The question is at which share of Cd replaced by Zn the lattice parameter c of CdSe (wurtzite) reaches 6.93 Å, within 0.01 Å. This can be answered with calculations using Stillinger-Weber in LAMMPS 22 Jul 2025. Runs can be set up at 0, 4.17, 6.25 and 12.5 %, but not at any setting other than these.

The first calculation is at 0 % and yields 6.99 Å.

The first run used a setting at one end of the range, and its value came out too high. That leaves only the settings on one side, so the next run uses 4.17 %. It gives 6.97 Å.

From a straight line through the two most recent results, the target should be at about 12.5 %. The run at 12.5 %, as close as possible to that, gives 6.93 Å.

That counts as a match for the target, and the search is finished after three runs.

Below is a summary of the runs discussed so far, listed in the order they were done.

```
share replaced (%)  c (Å)
0                    6.99
4.17                 6.97
12.5                 6.93
```